The task is to pick out, from 14 crystals that contain caesium, a crystal whose band gap is 4.4 eV within 0.2 eV. Candidates are run one after another with WC in FLEUR MaX-R8.1. Structures were relaxed beforehand with PBEsol. Candidates with their known mean atomic mass:

| candidate | structure | mean atomic mass (u) |
|---|---|---|
| Cs2PdBr6 | Fm-3m | 94.6 |
| Cs2HF | P4/mmm | 71.5 |
| CsPbBr3 | cubic perovskite | 116.0 |
| CsH | CsCl type | 67.0 |
| CsAlO2 | Fd-3m | 48.0 |
| CsOs2O6 | Fd-3m | 67.7 |
| Cs2InAuBr6 | P4/mmm | 105.7 |
| Cs4ZnCl6 | Im-3m | 73.6 |
| Cs2SnI6 | Fm-3m | 127.3 |
| CsRbPdCl6 | F-43m | 59.7 |
| CsNaS | P4/nmm | 62.7 |
| Cs2PtCl6 | Fm-3m | 74.8 |
| Cs2HfVBr6 | P-3m1 | 97.5 |
| Cs6Br4O | R-3c | 103.0 |

Guide for the search: among crystals that contain caesium, the mean atomic mass and the band gap have mostly moved in opposite directions in earlier results, a higher mean atomic mass going with a smaller band gap.

For Cs2SnI6, taken first, the calculated band gap is 0.0 eV. Result below target. Next candidate CsRbPdCl6, whose mean atomic mass of 59.7 u is lower. It gives 1.3 eV. Going to a lower mean atomic mass because the value is too low: CsAlO2, mean atomic mass 48.0 u, result 4.4 eV. Match found: this is the crystal that was looked for. Search closed.